# Finding a crystal of the right defect formation energy among point defects in crystals that contain oxygen

Among 12 point defects in crystals that contain oxygen, we look for one whose defect formation energy is 5.763 eV, allowing 0.600 eV. Each candidate's defect formation energy is calculated in turn using PET-OMat-S in UPET.

Earlier calculations provide the outward shift of the neighbours for each of the candidates, which we collect in the table below.

| candidate | crystal structure | defect | mean outward shift of neighbours (Å) |
|---|---|---|---|
| TiSiO4 | I-4m2 | Si-on-Ti antisite, −1.5% biaxial strain in the (001) plane, cell of 24 atoms | −0.2 |
| ZrHfO4 | P-4m2 | Hf vacancy, cell of 23 atoms | 0.2 |
| BaBe3O4 | P-62c | Be vacancy (4-fold site), cell of 63 atoms | 0.3 |
| MgZn3O4 | Cm | Zn vacancy (site 3 of 3), −2.4% biaxial strain in the (11-20) plane, cell of 31 atoms | 0.1 |
| SrCaCu2O4 | I4/mmm | Sr vacancy, cell of 31 atoms | 0.1 |
| LiTi2InO6 | R3 | In vacancy, cell of 39 atoms | 0.1 |
| Mg3Zn2O5 | R-3m | Zn vacancy, cell of 39 atoms | 0.1 |
| Ba2HfTiO6 | Fm-3m | Hf-on-Ti antisite, cell of 40 atoms | 0.1 |
| TaNbO5 | Pm | Ta vacancy, cell of 27 atoms | 0.1 |
| AlGa3O6 | R3 | Ga-on-Al antisite, cell of 40 atoms | 0.1 |
| Ga3InO6 | R3 | In-on-Ga antisite (site 2 of 3), cell of 40 atoms | 0.1 |
| CaMgO4 | P2_1/c | Ca vacancy, cell of 23 atoms | 0.3 |

Since earlier results for point defects in crystals that contain oxygen show that a larger outward shift of the neighbours mostly comes with a higher defect formation energy, we choose the next candidate with this in mind.

The search starts with the Hf vacancy in ZrHfO4, for which the result is 16.346 eV. That is too high, so the next candidate should have a smaller outward shift of the neighbours: the Zn vacancy in MgZn3O4, with 0.1 Å, which gives 5.350 eV. We have therefore found the crystal in question and can stop here.